## How the biaxial strain in the (0001) plane sets the volume per atom of Si2GeC (P3m1)

For Si2GeC (P3m1), we look for the biaxial strain in the (0001) plane that brings the volume per atom to 15.33 Å³, allowing a tolerance of 0.02 Å³. Each run is a PBEsol calculation in VASP. For this question, results are available only for -1, -0.5, 0, +0.5 and +1 %.

The first run, at 0 %, gives 15.10 Å³.

We know that stretching a crystal usually gives it more volume. With the current value too low, this points to +1 % as the next setting, and the run there gives 15.34 Å³.

This value is close enough to the target, so the search is finished.

Between the runs, a value of exactly 15.33 Å³ would be expected at roughly +0.958 %.